Finding the pressure at which TiO2 (I4_1/amd) reaches a target volume per atom

The question addressed here is the pressure needed for the volume per atom of TiO2 (I4_1/amd) to reach 10.6 Å³ within 0.1 Å³. It is answered by Buckingham calculations run in LAMMPS. Calculations are available only at 0, 3, 6, 9 and 12 GPa.

The search starts at 0 GPa, where the result is 11.3 Å³. It is known that pressure lowers the volume per atom. Given a result that is too high, the search continued with 6 GPa, which gave 11.0 Å³.

A straight line through the previous two results crosses the target at about 14.0 GPa. Taking the nearest available setting, 12 GPa, yields 10.6 Å³. The result is close enough to 10.6 Å³ to lie within the tolerance, so the search stops here.